The question is which of 8 crystals that contain cadmium has a formation energy equal to −0.8041 eV/atom to within 0.0300 eV/atom. Candidates are calculated one after another with PBE, using VASP. Candidates and their known mean atomic mass:

| candidate | structure | mean atomic mass (u) |
|---|---|---|
| Cd3HgO4 | C2/m | 75.23 |
| Cs2Cd2I3Cl3 | P-4m2 | 97.77 |
| ZnCd2TeSe2 | P3m1 | 95.96 |
| Mg3CdS4 | P3m1 | 39.20 |
| Mg2Zn5CdO8 | R3m | 38.49 |
| Mg4CdSe5 | I-4m2 | 60.45 |
| MgZnCd2O4 | Pm | 47.31 |
| Mg3CdSe4 | P-43m | 62.65 |

Selection rule, valid for crystals that contain cadmium: a higher mean atomic mass mostly indicates a higher formation energy, according to earlier results.

Starting with Mg3CdS4, the calculation yields a formation energy of −1.2218 eV/atom.

The value is too low. Mg4CdSe5, with its higher mean atomic mass of 60.45 u, is calculated next and yields −1.1261 eV/atom.

Below target. Selecting a higher mean atomic mass: Cd3HgO4, mean atomic mass 75.23 u, result −0.7964 eV/atom.

This crystal is the one sought, and the search ends.